We asked at which share of Au replaced by Zn the lattice parameter c of AgAu (R-3m) reaches 14.2871 Å, to within 0.0007 Å, and answered this with PET-OMat-S calculations in UPET 0.3.1. The setting can take only the values 0, 6.25, 12.5 and 25 %, and no other values were available for the calculations.

The search begins at 25 %, with a result of 14.3787 Å.

Because the first run was made at an extreme setting and its value came out too high, the search can move in one direction only. With 12.5 %, the result is 14.2866 Å.

With this, the target of 14.2871 Å is met within the tolerance, and the search is finished after two runs.

Between the runs, an interpolated estimate for exactly 14.2871 Å is about 12.57 %.